The target is an ionisation energy of 3.45 eV within 0.10 eV. Candidates are 9 films that contain oxygen, calculated successively with PBE in VASP. Earlier calculations give the mean nearest-neighbour distance of each candidate:

| candidate | crystal structure | film | mean nearest-neighbour distance (Å) |
|---|---|---|---|
| Li2CO3(001) | C2/c | 11.5 Å | 1.50 |
| KBrO3(11-20) | R3m | 6.0 Å | 1.90 |
| Li2NbSbO6(11-20) | R-3 | 5.2 Å | 1.92 |
| Cs2O(11-20) | R-3m | 10.7 Å | 2.72 |
| ZnO(11-20) | wurtzite | 6.6 Å | 1.93 |
| TiGe2O6(001) | C2 | 5.9 Å | 1.71 |
| ZnBi2O6(001) | P4_2/mnm | 19.9 Å | 2.10 |
| SrO(001) | rock salt | 13.0 Å | 2.54 |
| ZnBeO2(110) | I-42d | 9.1 Å | 1.70 |

The choice is guided by earlier results for films that contain oxygen: those with a larger mean nearest-neighbour distance mostly have a lower ionisation energy. The first candidate, Li2NbSbO6(11-20), gives 6.58 eV. Too high. A larger mean nearest-neighbour distance is needed, so SrO(001) (mean nearest-neighbour distance 2.54 Å) is calculated, giving 3.58 eV. This is too high, so a crystal with a larger mean nearest-neighbour distance follows: Cs2O(11-20) (2.72 Å), giving 2.11 eV. The search ends without a match. The results so far and the guiding rule place the wanted mean nearest-neighbour distance between 2.54 Å and 2.72 Å, but no untried candidate falls in this interval. The closest result is that of SrO(001), at 3.58 eV.